Adjusting share of Ti replaced by Zr in MgTi2O5 (Cmcm) until the band gap matches the target

I am searching for the share of Ti replaced by Zr that brings the band gap of MgTi2O5 (Cmcm) to 4.555 eV, within 0.070 eV. Each run is an HSE06 calculation in the unnamed plane-wave code. I can only run the calculations at 0, 25, 50, 75 and 100 %.

I started at 25 % and got 4.729 eV. That is too high, and one run does not tell me which way to go, so I made a second run at 0 %. It gives 4.542 eV. This is within tolerance, so the search ends after two runs. I estimate by interpolation that exactly 4.555 eV lies at about 1.7 %.